### Which of the crystals of space group I4/mmm that contain silicon has the target Young's modulus?

The aim is to find, among 10 crystals of space group I4/mmm that contain silicon, one whose Young's modulus is 335.0 GPa to within 10.0 GPa. Each candidate is calculated in turn with r2SCAN, using the unnamed code.

We already have the mean nearest-neighbour distance for all candidates from earlier calculations. Here they are:

\begin{tabular}{lr}
\hline
candidate & mean nearest-neighbour distance (Å) \\
\hline
MoSi2 & 2.585 \\
WSi2 & 2.590 \\
NiSi2 & 2.274 \\
CoSi2 & 2.310 \\
VSi2 & 2.547 \\
NbSi2 & 2.680 \\
ZrCo2Si2 & 2.356 \\
Si & 2.344 \\
Nb2Si2C3 & 2.089 \\
TiCo2Si2 & 2.321 \\
\hline
\end{tabular}

Among crystals of space group I4/mmm that contain silicon, a larger mean nearest-neighbour distance has mostly gone with a higher Young's modulus in earlier results. We use that to guide the choice.

1. Our first calculation is for Si and gives 127.7 GPa.
2. That is too low, so a crystal with a larger mean nearest-neighbour distance is next: NbSi2, whose mean nearest-neighbour distance is 2.680 Å. It gives 334.6 GPa.

This is the crystal we were looking for, so the search stops here.